## Which of the crystals that contain tantalum has the wanted transverse speed of sound

Using PBEsol in the unnamed plane-wave code, we calculate the transverse speed of sound of 10 crystals that contain tantalum one by one until a value of 2.4 km/s, within 0.1 km/s, is found.

The table below gives the mean atomic mass of each candidate, which is known beforehand.

| candidate | structure | mean atomic mass (u) |
|---|---|---|
| ZrTiTaSi6 | P2 | 54.3 |
| HfTa3C4 | Pmmm | 96.2 |
| Sc2TaNbO8 | P2 | 41.0 |
| TaWMoN3 | P3m1 | 83.8 |
| Ta3WC2 | P3m1 | 125.1 |
| TaSN | P4/nmm | 75.7 |
| Ta8BC3 | P422 | 124.5 |
| TaMoCO | P3m1 | 76.2 |
| Li2TaNbO6 | P4/m | 38.4 |
| TaWC | R3m | 125.6 |

The search is guided by a trend seen in earlier results for crystals that contain tantalum, namely that those with a higher mean atomic mass mostly have a lower transverse speed of sound.

The search opens with TaSN, which gives 2.8 km/s.

The result lies above the target, and we therefore turn to a crystal with a higher mean atomic mass: TaWMoN3, whose mean atomic mass is 83.8 u. It gives 3.7 km/s.

Contrary to the rule of thumb, TaWMoN3 takes us further from the target. The mean atomic mass evidently does not decide the matter alone, and we continue. We are above the target, so a crystal with a higher mean atomic mass comes next. For TaWC, with 125.6 u, the value is 2.5 km/s.

Since the result falls within the tolerance, the search ends with this crystal.